For GeSb2Te3Se (Pm), we search for the biaxial strain in the (001) plane that gives a volume per atom of 29.383 Å³, with a tolerance of 0.040 Å³. The calculations use rev-vdW-DF2 in VASP 6.6.1. Runs can only be done at the following settings: -3, -2, -1 and 0 %.

The first run, at −3 %, gives 29.122 Å³. We know that stretching a crystal usually gives it more volume. With the current value too low, that points towards −1 %, and the run there gives 29.666 Å³. A linear estimate from the last two runs points to about −2.0 %. We take −2 %, the closest available setting, and get 29.404 Å³. This value is close enough to the target, and we stop after three runs.